At which biaxial strain in the (0001) plane does the maximum zone-centre phonon frequency without LO shift of WMo2 (CdI2 type) reach 247 cm⁻¹, to within 1 cm⁻¹? We answer this with EAM calculations in LAMMPS. Runs are possible only at the following settings: -1, -0.5, 0, +0.5 and +1 %.

The search begins with a run at 0 %, which gives 254 cm⁻¹. Too high so far, and with one point the direction is unknown. The run at -1 % gives 262 cm⁻¹.

A straight line through the two latest results hits the target at about +0.88 %. The closest setting is +1 %, with a result of 247 cm⁻¹. That is within the tolerance, which ends the search after three runs.